To find which of 15 crystals that contain zinc has a density of 4.017 g/cm³ within 0.200 g/cm³, calculations with PBE in the unnamed plane-wave code were carried out candidate by candidate. The candidates are listed below together with their known mean atomic mass.

| candidate | structure | mean atomic mass (u) |
|---|---|---|
| Zn2Sn3O5 | R-3m | 56.7 |
| MgZn5O6 | P3m1 | 37.3 |
| ZnNi3C | Pm-3m | 50.7 |
| TiZn2Ge | P4/mmm | 62.8 |
| ZnS | rock salt | 48.7 |
| ZnSiP2 | I-42d | 38.9 |
| MgZnSe2 | P3m1 | 61.9 |
| Zn2Cd4PdPt | Pmm2 | 110.2 |
| Mg2Zn3CdO6 | P31m | 37.8 |
| MgZnO2 | P-4m2 | 30.4 |
| Mg7Zn | P-6m2 | 29.4 |
| TiZnCO | R3m | 35.3 |
| Zn2AlGaIn2O8 | R3m | 41.8 |
| TiZnO3 | C2/m | 32.2 |
| MgZn2SeS2 | P3m1 | 49.7 |

For crystals that contain zinc, earlier results indicate that the density is mostly higher where the mean atomic mass is higher. This was taken into account when the candidates were chosen.

The first candidate is TiZnCO, whose density was calculated as 4.561 g/cm³. This result is too high, so a candidate with a lower mean atomic mass was taken next: Mg7Zn, with a mean atomic mass of 29.4 u. It gave 2.256 g/cm³. According to a linear estimate, a mean atomic mass of about 33.9 u is required. The nearest candidate left is TiZnO3, at 32.2 u, which gave 4.584 g/cm³. Too high a result led to the choice of a crystal with a lower mean atomic mass, namely MgZnO2 (30.4 u), which yielded 4.125 g/cm³. The search was accordingly concluded, this crystal being the one that was looked for.